On the pressure at which LiZnPS4 (I-4) attains a prescribed electronic permittivity

The question is at which pressure the electronic permittivity of LiZnPS4 (I-4) reaches 4.611, to within 0.008. Calculations with the unnamed plane-wave code at the r2SCAN level are used to answer it. Calculations are, however, available only at 0, 0.5, 1 and 2 GPa, so the answer must be drawn from these settings alone.

The calculation at 0 GPa returns 4.530. At the extreme setting tried first, the value came out too low. This leaves only the settings on one side of it, and of these 0.5 GPa is the next to be tried, yielding 4.572. Drawing a straight line through the two most recent results, one expects the target at roughly 0.96 GPa. At 1 GPa, the nearest available setting, the value is 4.613. This agrees with the target of 4.611 to within the tolerance, and the search ends after three runs.